The question is which of 12 crystals that contain bismuth reaches a formation energy of -1.551 eV/atom, to within 0.080 eV/atom. Each candidate is calculated in turn using MACE-MPA-0 in MACE. For every candidate, the mean atomic mass is known beforehand, as shown below.

| candidate | mean atomic mass (u) |
|---|---|
| SrBiO3 (P2_1/c) | 69 |
| Bi2Sb2PClO4 (Cm) | 79 |
| AlInBiP (R3m) | 95 |
| VBiSe4 (Cmmm) | 96 |
| YRuBi (half-Heusler) | 133 |
| Tl2SnBiAsS6 (P3) | 91 |
| BiP (WC type) | 120 |
| AlBiO4 (P3_221) | 50 |
| Co3Bi2P2 (C2/m) | 94 |
| YCu3Bi2O6 (C2/m) | 66 |
| NaZrTiBiO6 (Cm) | 47 |
| NaYBiI (P4/mmm) | 112 |

The next candidate was chosen using a trend from earlier results for crystals that contain bismuth: a higher mean atomic mass mostly goes with a higher formation energy.

For the first candidate, NaYBiI, the result is -0.957 eV/atom. This is too high, so a crystal with a lower mean atomic mass is next: Co3Bi2P2, whose mean atomic mass is 94 u. It gives -0.082 eV/atom. Contrary to the rule of thumb, the result for Co3Bi2P2 is further from the target. This means the mean atomic mass is not all that counts, and another candidate is needed. Since the value is too high, the next candidate is AlBiO4, with a lower mean atomic mass of 50 u. Its result is -1.650 eV/atom. This is too low, so a crystal with a higher mean atomic mass is next: YCu3Bi2O6, whose mean atomic mass is 66 u. It gives -1.503 eV/atom. The result matches the target of -1.551 eV/atom within the tolerance, so this crystal is the one sought.